## A set defect formation energy sought among point defects in crystals that contain zinc

Of 10 point defects in crystals that contain zinc, one was sought with a defect formation energy of 3.45 eV, within 0.10 eV. The defect formation energy was calculated candidate by candidate, using PBE in CP2K 2026.2. The outward shift of the neighbours of each candidate was already known from earlier calculations:

| candidate | crystal structure | defect | mean outward shift of neighbours (Å) |
|---|---|---|---|
| ZnCd2Se2S | Imm2 | Zn vacancy, cell of 29 atoms | -0.013 |
| Zn3SeS2 | Cm | S-on-Se antisite, +1.2% biaxial strain in the (11-20) plane, cell of 24 atoms | -0.078 |
| Zn2SeS | P3m1 | Se vacancy, −3% biaxial strain in the (0001) plane, cell of 35 atoms | -0.272 |
| ZnCo2S4 | spinel | Co vacancy, cell of 27 atoms | 0.069 |
| ZnHgS2 | Cm | S vacancy (next to 3 Hg and 1 Zn), +0.5% biaxial strain in the (10-10) plane, cell of 31 atoms | -0.325 |
| ZnCdTe2 | P3m1 | Zn-on-Te antisite (next to 1 Cd and 3 Zn), cell of 36 atoms | 0.090 |
| ZnGeAs2 | I-42d | Ge vacancy, cell of 31 atoms | -0.270 |
| Zn4SeS3 | P3m1 | Se vacancy, cell of 31 atoms | -0.237 |
| ZnCdHgTe3 | Imm2 | Cd vacancy, cell of 29 atoms | -0.242 |
| ZnHg2SeS2 | P3m1 | Se vacancy, cell of 23 atoms | -0.334 |

Previous results for point defects in crystals that contain zinc had shown that the defect formation energy was mostly higher where the outward shift of the neighbours was larger. This was used to pick candidates.

Started with the Cd vacancy in ZnCdHgTe3, which gave 2.36 eV. Below target, so the search went to the S-on-Se antisite in Zn3SeS2, whose outward shift of the neighbours of -0.078 Å is larger. Result: -0.25 eV. The result for the S-on-Se antisite in Zn3SeS2 moved away from the target, against the rule of thumb, so the outward shift of the neighbours was not all that counted. The search went on. To bring the value up toward the target, a larger outward shift of the neighbours was tried: the Zn-on-Te antisite in ZnCdTe2, at 0.090 Å, which gave 3.39 eV. That matched the target of 3.45 eV within the tolerance, and the search among crystals stopped here.